## Adjusting biaxial strain in the (0001) plane to reach a target strain normal to the plane in Ti12Si4BC (P-62m)

We want the biaxial strain in the (0001) plane at which Ti12Si4BC (P-62m) has a strain normal to the plane of -1.2 %, with a tolerance of 0.1 %. Each run is a PBE calculation in Quantum ESPRESSO. Runs can be done at -1.6, -0.8, +0.8 and +1.6 %, and at no other setting.

Starting at -1.6 %, the calculation gives 1.2 %. The next run uses +0.8 % and gives -0.6 %. This choice follows from two facts: the value so far is too high, and a crystal that is stretched in a plane usually gets thinner across it. A straight line through the last two runs reaches the target at about +1.60 %. The nearest available setting is +1.6 %, and it gives -1.2 %. The result meets the target of -1.2 % within the tolerance. The search stops here.